## Dependence of the pressure of Ca (fcc) on volume per atom

At what volume per atom does the pressure of Ca (fcc) reach -0.2 GPa within 0.1 GPa? Runs with RPBE in the unnamed code settle this. Calculations are available only at 39.087, 40.863, 42.642, 43.632, 44.418, 46.195, 47.97 and 49.749 Å³, so the answer must be chosen from these settings.

The search begins at 47.97 Å³ with a value of -1.1 GPa. Because a smaller volume means a higher pressure, a value that is too low calls for a move to 42.642 Å³. That setting gives 0.7 GPa. The runs at 42.642 Å³ and 47.97 Å³ fall on either side of the target. A run at 44.418 Å³, lying between the two, gives 0.0 GPa. Between 44.418 Å³ and 47.97 Å³ the value passes the target, so the search continues at 46.195 Å³, which gives -0.6 GPa. The search ends without a match. Neighbouring settings 44.418 Å³ and 46.195 Å³ give results on either side of -0.2 GPa, neither within the tolerance. Of the two, 44.418 Å³ comes closest with 0.0 GPa. Interpolating linearly between them gives about 45.01 Å³ for the target.

The table below lists all runs described above, in the order in which they were performed.

| volume per atom (Å³) | pressure (GPa) |
|---|---|
| 47.97 | -1.1 |
| 42.642 | 0.7 |
| 44.418 | 0.0 |
| 46.195 | -0.6 |